# Matching a wanted surface energy for HfNbAlC (P-3m1) by adjusting the thickness of a film with (10-10) faces

For HfNbAlC (P-3m1), which thickness of a film with (10-10) faces brings the surface energy to 2.39 J/m², within 0.01 J/m²? Each trial is a PBE calculation in the unnamed plane-wave code. The available settings are 5.5, 8.3, 11.1 and 13.9 Å. There are no runs at any other setting.

At 13.9 Å, the result is 2.59 J/m².

Too high at an extreme setting means the search can only move one way. The next run uses 11.1 Å and returns 2.58 J/m².

Same direction, one step further: 5.5 Å, with 2.39 J/m².

So 5.5 Å is the answer, with 2.39 J/m². We needed three runs.

The table lists every run described above, in the order in which they were made.

```
thickness (Å)  surface energy (J/m²)
13.9                            2.59
11.1                            2.58
5.5                             2.39
```